# On the effective electron mass of crystals that contain aluminium and the choice of a crystal with a set value

Which of 13 crystals that contain aluminium comes to an effective electron mass of 0.09 mₑ, within 0.01 mₑ, was determined through successive r2SCAN+rVV10 calculations in VASP, one candidate per run. The crystal structures used in these calculations had previously been relaxed with r2SCAN. Earlier calculations give the band gap for each candidate, as shown below.

\begin{tabular}{lrr}
\hline
candidate & structure & band gap (eV) \\
\hline
LaLuAl2O6 & P4/mmm & 3.7 \\
AlGaIn2O6 & Cm & 2.4 \\
Al2Ga3InAs6 & P3m1 & 0.7 \\
AlInO3 & R3c & 3.1 \\
KHf2AlO6 & Amm2 & 3.2 \\
Sc3AlInN5 & Cm & 1.3 \\
LaAl2BiO6 & Imm2 & 3.8 \\
AlIn3O6 & R3 & 2.4 \\
Al2GaIn2N5 & I-4m2 & 1.3 \\
AlBiO3 & P6\_3/mmc & 1.7 \\
Al4SeC2S & I-4 & 1.8 \\
ScAlGa2N4 & Pm & 3.2 \\
AlInO3 & P6\_3/mmc & 3.0 \\
\hline
\end{tabular}

In earlier results for crystals that contain aluminium, the band gap and the effective electron mass mostly rise together, and this relation guided which candidate came next. The initial candidate, Al4SeC2S, has a calculated effective electron mass of 0.31 mₑ. Too high a value calls for a smaller band gap, so Al2Ga3InAs6, with 0.7 eV, follows and gives 0.09 mₑ. Its result meets the target of 0.09 mₑ within the tolerance, which identifies it as the crystal sought.